Using PBEsol in VASP, we calculate the net spin moment per atom of 12 films with (100) faces that contain palladium one by one until we find a net spin moment per atom of 0.409 μB within 0.040 μB. Earlier calculations give the mean nearest-neighbour distance of each candidate, as listed in the table below.

| candidate | crystal structure | film | mean nearest-neighbour distance (Å) |
|---|---|---|---|
| Ni5Pd2(100) | C2/m | 8.0 Å | 2.45 |
| FeNi2Pd(100) | I4/mmm | 3.6 Å | 2.43 |
| Ni3Pd2(100) | C2/m | 11.0 Å | 2.49 |
| NiPdPt3(100) | – | 8 Å, Ni at the surface | 2.58 |
| Co3Pd(100) | Imm2 | 7.7 Å | 2.38 |
| FeNi3Pd(100) | – | 7 Å, Pd at the surface | 2.42 |
| Ni3CuPd2(100) | – | 13 Å, Cu at the surface | 2.48 |
| Co6Pd(100) | C2/m | 3.9 Å | 2.33 |
| Ni3AuPd2(100) | – | 13 Å, Au at the surface | 2.51 |
| Co3CuPd2(100) | – | 8 Å, Cu at the surface | 2.41 |
| EuPd2Si2(100) | I4/mmm | 4.2 Å | 2.50 |
| Ni2Pd(100) | Immm | 3.9 Å | 2.40 |

What we know from films with (100) faces that contain palladium is that a larger mean nearest-neighbour distance tends to come with a smaller net spin moment per atom. The choice of candidates follows from this.

For EuPd2Si2(100), the first crystal we calculate, the net spin moment per atom is 1.388 μB. The value exceeds the target. Next is NiPdPt3(100), with a larger mean nearest-neighbour distance, namely 2.58 Å. The calculation gives 0.271 μB. As the value falls short of the target, the next candidate is chosen with a smaller mean nearest-neighbour distance. This is Ni3AuPd2(100) (2.51 Å), which yields 0.447 μB. We have found the crystal we were looking for, after three runs.